In this exercise I search 15 crystals of two elements for a Fermi velocity of 13.7 ×10⁵ m/s, within 0.4 ×10⁵ m/s, calculating one candidate at a time with PBE in ABINIT. Here is the volume per atom of each candidate, as known from previous calculations.

```
candidate           volume per atom (Å³)
PdSi (I-4m2)                      15.841
NiRu (P4/mmm)                     12.409
CuMo (P4/nmm)                     14.187
YAl3 (Fm-3m)                      20.060
TaC (WC type)                     11.614
CoIr (NiAs type)                  12.941
Al2Pt (P4/mmm)                    17.836
InCd (CsCl type)                  25.936
GaSb (WC type)                    24.258
LiAu3 (Cu3Au type)                16.743
FeCo (WC type)                    10.252
InAg3 (Cu3Au type)                19.013
LiMg (CsCl type)                  20.233
TiTa (P4/mmm)                     17.945
NbW (CsCl type)                   17.018
```

Earlier results for crystals of two elements show that those with a larger volume per atom mostly have a higher Fermi velocity. I use this to choose the next candidate.

Starting with CuMo, I find 4.0 ×10⁵ m/s.

This is too low, so I take a crystal with a larger volume per atom next: InCd, whose volume per atom is 25.936 Å³. It gives 13.4 ×10⁵ m/s.

It matches the target of 13.7 ×10⁵ m/s within the tolerance, so this is the crystal I was looking for.